Finding a crystal with a given minimum direct gap among films with (110) faces

Target minimum direct gap 1.45 eV, tolerance 0.08 eV, among 9 films with (110) faces. Calculations one candidate at a time, PBEsol in the unnamed code.

Known mean nearest-neighbour distance per candidate, taken from previous calculations:

| candidate | crystal structure | film | mean nearest-neighbour distance (Å) |
|---|---|---|---|
| LaTaO4(110) | Cmc2_1 | 3.8 Å | 1.96 |
| MgZnO2(110) | P4/mmm | 8.5 Å | 2.11 |
| CuI(110) | zinc blende | 6.3 Å | 2.53 |
| ZrTiO4(110) | C2/m | 11.0 Å | 1.88 |
| AlGaInP3(110) | C222_1 | 10.6 Å | 2.37 |
| GaP(110) | zinc blende | 3.8 Å | 2.28 |
| CdS(110) | zinc blende | 6.2 Å | 2.47 |
| TiO2(110) | I4_1/amd | 12.0 Å | 1.86 |
| Cd2SeS(110) | P4/mmm | 5.5 Å | 2.65 |

For films with (110) faces, mean nearest-neighbour distance and minimum direct gap have mostly moved in opposite directions in earlier results: a larger mean nearest-neighbour distance, a smaller minimum direct gap. Candidates are picked accordingly. The first candidate, MgZnO2(110), gives 2.68 eV. The result is too high. The next candidate is CdS(110), with a larger mean nearest-neighbour distance of 2.47 Å. It gives 1.75 eV. A larger mean nearest-neighbour distance should lower the result. Candidate CuI(110) (2.53 Å) gives 1.42 eV. This crystal is the one sought. Search complete.